The maximum zone-centre phonon frequency without LO shift of TiNbRu2 (Heusler) was calculated with SevenNet at the SevenNet-0 level for several values of the pressure, until a value of 179.4 cm⁻¹ was reached within 2.0 cm⁻¹. The available settings are restricted to 0, 5, 10 and 15 GPa.

A value of 166.2 cm⁻¹ resulted from the initial run at 0 GPa.

The first run was performed at an end of the range of settings and fell short of the target. The remaining candidates therefore lay on one side only, and the calculation was repeated with 5 GPa, giving 179.9 cm⁻¹.

With this value, the target is reproduced within the tolerance, and the search was terminated.

Exactly 179.4 cm⁻¹ would be reached at approximately 4.82 GPa, as estimated by interpolation between the runs.